The uniaxial stress of CdS (P6_3mc) as a function of strain along [0001] under uniaxial stress

Calculations with PBEsol, done in GPAW, are used to find the strain along [0001] under uniaxial stress at which the uniaxial stress of CdS (P6_3mc) comes to 0.466 GPa, within a tolerance of 0.100 GPa. For reference, the available settings are -1.5, -0.75, +0.75 and +1.5 %, and no others.

Starting at +1.5 %, the calculation gives 1.063 GPa.

So far the result is too high, and more stretching needs more tensile stress. The search therefore continues with +0.75 %, and the value becomes 0.524 GPa.

This falls within the tolerance, so the search is complete.